A search was made for the strain along [001] under uniaxial stress at which the mean nearest-neighbour distance of GeO2 (rutile) equals 1.860 Å to within 0.002 Å, using rigid-ion Morse as implemented in LAMMPS. Calculations are available only at -3.6, -2.4, -1.2 and 0 %, so the search is confined to these settings.

The value obtained at 0 %, the starting point, is 1.896 Å. It is known that stretching a crystal usually moves its atoms apart. As the result so far was too high, the search continued with −2.4 %, yielding 1.871 Å. According to a linear estimate from the last two runs, the target lies near −3.5 %. At −3.6 %, the nearest setting available, the calculation yields 1.859 Å. This lies within the tolerance, and the search ended there.